We search 13 crystals that contain indium for a maximum zone-centre phonon frequency without LO shift of 493.61 cm⁻¹, allowing 20.00 cm⁻¹. The candidates are calculated one after another with PBEsol, using the unnamed plane-wave code. For each candidate the volume per atom is already known from earlier calculations:

| candidate | structure | volume per atom (Å³) |
|---|---|---|
| In2AsP | Pm | 26.75 |
| Ga2In2As3N | Pm | 21.76 |
| NaIn | Fd-3m | 24.43 |
| Sc3InN4 | R-3m | 11.50 |
| MgGaInSe4 | R3m | 25.26 |
| Ga2In4Sb3As3 | P3m1 | 29.47 |
| InSn | C2/m | 26.10 |
| Al11InO17 | P6_3/mmc | 10.76 |
| AlGa2InSb4 | Amm2 | 30.17 |
| In5Ag | P4/mmm | 23.65 |
| YInPt2Sb | P4/nmm | 22.00 |
| Ga3InN4 | P6_3mc | 12.31 |
| Hf2InN | P6_3/mmc | 16.41 |

The choice is guided by earlier results for crystals that contain indium, in which a larger volume per atom mostly comes with a lower maximum zone-centre phonon frequency without LO shift. The first candidate is Al11InO17, with a maximum zone-centre phonon frequency without LO shift of 1029.16 cm⁻¹. Too high. A larger volume per atom should help, so the next candidate is NaIn, with a volume per atom of 24.43 Å³. It gives 173.68 cm⁻¹. Since the value is too low, we choose Hf2InN, whose volume per atom is smaller, at 16.41 Å³. Its result is 541.58 cm⁻¹. This is too high, so the next candidate should have a larger volume per atom: Ga2In2As3N, with 21.76 Å³. It gives 484.11 cm⁻¹. Since this result lies within the tolerance, this crystal is the one sought.